This search varies the pressure for NaI (rock salt). The target lattice parameter a is 6.4061 Å, within 0.0080 Å. Each run is a calculation with r2SCAN in GPAW. The available settings are 0, 0.5, 1 and 1.5 GPa. No other setting can be run.

Start at 0 GPa. The run gives 6.4671 Å. Result so far: too high. From physics, pressure usually shortens the lattice parameters. The search therefore continues with 1 GPa, which gives 6.3562 Å.

The last two runs define a straight line. It meets the target near 0.55 GPa. The closest setting is 0.5 GPa, which gives 6.4080 Å. This lies within the tolerance. The search is complete after three runs.